The mean nearest-neighbour distance of Sc2GaN3 (P-3m1) depends on the biaxial strain in the (0001) plane. We look for the biaxial strain in the (0001) plane that gives 2.184 Å, within 0.001 Å. For this we run MACE-MPA-0 calculations in MACE. Settings in between cannot be run. The allowed settings are -2.25, -1.5, -0.75 and 0 %.

We start at 0 %. The result is 2.203 Å. The result so far is too high. We know that stretching a crystal usually moves its atoms apart. So the next run uses -1.5 %. It gives 2.184 Å. This value is close enough to the target. No further runs are needed.